# Which of the crystals that contain phosphorus has the wanted band gap

The task is to find, among 12 crystals that contain phosphorus, one whose band gap is 1.63 eV within 0.07 eV. The band gap comes from r2SCAN calculations in the unnamed code, run for one candidate at a time. For each candidate, the mean nearest-neighbour distance from earlier calculations is as follows.

| candidate | mean nearest-neighbour distance (Å) |
|---|---|
| ThP2 (Pnma) | 2.752 |
| In6Sb3AsP2 (P31m) | 2.649 |
| Ga3In2As2P3 (R3m) | 2.429 |
| Mg3P2 (Ia-3) | 2.536 |
| Ga5As2P3 (R3m) | 2.377 |
| YPt2PbP (P4/nmm) | 2.664 |
| Ga2In2As3P (R3m) | 2.493 |
| TaBiP4O10 (Pc) | 1.668 |
| CaPCN (R3m) | 1.663 |
| GaIn4P5 (R3m) | 2.495 |
| TaNbP2 (Pc) | 2.532 |
| Mo3P (I-42m) | 2.466 |

In earlier results for crystals that contain phosphorus, the mean nearest-neighbour distance and the band gap mostly move in opposite directions. A larger mean nearest-neighbour distance therefore points to a smaller band gap, and that guides the choice. The first candidate is TaNbP2, with a band gap of 0.00 eV. To bring the value up, the next candidate has a smaller mean nearest-neighbour distance: CaPCN (1.663 Å). The result is 1.83 eV. A straight line through the last two results puts the target at a mean nearest-neighbour distance of about 1.758 Å. Of the remaining candidates, TaBiP4O10 comes closest with 1.668 Å, and it gives 1.66 eV. That is within the tolerance, so this crystal is the one being looked for.